Search for a target c-axis lattice thermal conductivity at 300 K among crystals of two elements

This section identifies which of 10 crystals of two elements has a c-axis lattice thermal conductivity at 300 K of 381 W/(m K), within 30 W/(m K). The c-axis lattice thermal conductivity at 300 K is calculated for one candidate at a time with PBEsol in Quantum ESPRESSO.

Values of transverse speed of sound for the candidates, obtained in earlier calculations, are collected in the table below.

| candidate | structure | transverse speed of sound (km/s) |
|---|---|---|
| BP | wurtzite | 7.382 |
| ZnTe | zinc blende | 2.050 |
| ZnF2 | rutile | 2.675 |
| GeO2 | P3_121 | 2.389 |
| BN | wurtzite | 10.539 |
| SiO2 | I-42d | 3.647 |
| ZnSe | wurtzite | 2.282 |
| SiC | wurtzite | 7.574 |
| BAs | wurtzite | 4.984 |
| Li3P | P6_3/mmc | 4.865 |

Earlier calculations on crystals of two elements indicate that transverse speed of sound and c-axis lattice thermal conductivity at 300 K mostly rise together: a higher transverse speed of sound usually accompanies a higher c-axis lattice thermal conductivity at 300 K. The candidates are chosen accordingly.

Calculated first, SiO2 has a c-axis lattice thermal conductivity at 300 K of 9 W/(m K). This is too low, so a crystal with a higher transverse speed of sound is taken next: SiC, whose transverse speed of sound is 7.574 km/s. It gives 443 W/(m K). Joining the two latest results by a straight line gives a transverse speed of sound of roughly 7.013 km/s for the target. Among those left, BP (7.382 km/s) is nearest, and its result is 368 W/(m K). With its result inside the tolerance, this crystal is the one sought, and no further candidates are examined.